Among 11 crystals that contain tellurium, one with an effective electron mass of 0.496 mₑ, within 0.020 mₑ, is sought. Candidates are calculated one at a time with r2SCAN in VASP 6.6.1. Structures had been relaxed with PBE+D3(BJ) before these calculations. Earlier calculations provide the minimum direct gap of every candidate, listed below.

\begin{tabular}{lrr}
\hline
candidate & structure & minimum direct gap (eV) \\
\hline
P2TeO8 & C2/m & 1.5 \\
SbAsTe2S & R3m & 0.4 \\
In6Te3Se2S & Cm & 0.4 \\
MoTeSe & P6\_3mc & 1.4 \\
BiSb3Te2Se4 & Pm & 0.5 \\
GaIn3TeSe3 & P3m1 & 0.7 \\
TeO2 & Pbca & 2.4 \\
AlSbTeSe2 & R3m & 0.6 \\
Ga4TeSe2S & P3m1 & 1.0 \\
MoTeSe & P-6m2 & 0.7 \\
In4Te2SeS & P3m1 & 0.6 \\
\hline
\end{tabular}

The choice is guided by earlier results for crystals that contain tellurium: where the minimum direct gap is larger, the effective electron mass is mostly larger as well.

Starting with P2TeO8 gives 0.710 mₑ. This is too high, so a crystal with a smaller minimum direct gap comes next: Ga4TeSe2S, with 1.0 eV. It gives 0.145 mₑ. The last two results, joined by a straight line, reach the target at a minimum direct gap of about 1.3 eV. Of the remaining crystals, MoTeSe (P6_3mc) with 1.4 eV is closest. It gives 0.482 mₑ. This crystal meets the target 0.496 mₑ within the tolerance and ends the search after three runs.